Using VASP with PBEsol, we change the biaxial strain in the (100) plane for NiIr7 (C2/m) until its volume per atom lies within 0.040 Å³ of 13.920 Å³. Only -1.2, 0, +1.2 and +2.4 % are available as settings for the runs.

Starting point: 0 %, giving 13.711 Å³.
The value so far is too low. Since stretching a crystal usually gives it more volume, the next setting is +1.2 %, which gives 13.948 Å³.
The result is close enough to 13.920 Å³, and the search ends here.
Exactly 13.920 Å³ would require about +1.06 %, by interpolation between the runs.